RbI (rock salt): choice of pressure for a target mean nearest-neighbour distance

At what pressure does the mean nearest-neighbour distance of RbI (rock salt) reach 3.49 Å, within 0.01 Å? Calculations with rSCAN in GPAW 26.7.0 answer this. The choice of setting is limited to 0, 1.5, 3 and 4.5 GPa.

First run: 3.70 Å at 0 GPa.

So far the result is too high. Since pressure usually brings the atoms closer together, the search moves to 1.5 GPa. The value there is 3.57 Å.

The next setting comes from a straight line through the last two runs, which gives about 2.4 GPa. The nearest available choice is 3 GPa. The run there gives 3.49 Å.

This lies close enough to the target of 3.49 Å. The search stops after three runs.

The complete set of runs is tabulated here in sequence.

| pressure (GPa) | mean nearest-neighbour distance (Å) |
|---|---|
| 0 | 3.70 |
| 1.5 | 3.57 |
| 3 | 3.49 |